## Looking through crystals that contain iron for a crystal of the right elastic constant C12

Out of 14 crystals that contain iron, which one has an elastic constant C12 of 189 GPa, to within 4 GPa? I calculated the candidates one by one with PBE in SIESTA.

From earlier calculations, the mean nearest-neighbour distance of each candidate is already known:

```
candidate	structure	mean nearest-neighbour distance (Å)
FeIr3	Cu3Au type	2.707
FePd3	Cu3Au type	2.751
Cr2FeRuN	P4/mmm	2.037
FeAgAs	P4/nmm	2.468
FePt3	Cu3Au type	2.765
Fe3SnC	Pm-3m	2.076
Al2FeRh	Heusler	2.550
FeNi	P4/mmm	2.516
Fe3Pt	Cu3Au type	2.641
SrFeO3	cubic perovskite	2.086
FeNi3	Cu3Au type	2.504
FeCu2H6	Fm-3m	1.697
FeCo	CsCl type	2.472
Fe3Pd	Cu3Au type	2.638
```

Earlier results for crystals that contain iron suggest that a larger mean nearest-neighbour distance usually goes with a higher elastic constant C12, and we use that to guide the choice.

For the first calculation I took FeNi. The result is 72 GPa.

Since the result is too low, I moved to a crystal with a larger mean nearest-neighbour distance, namely FePt3 (2.765 Å), which gives 191 GPa.

This crystal matches the target within tolerance, which ends the search.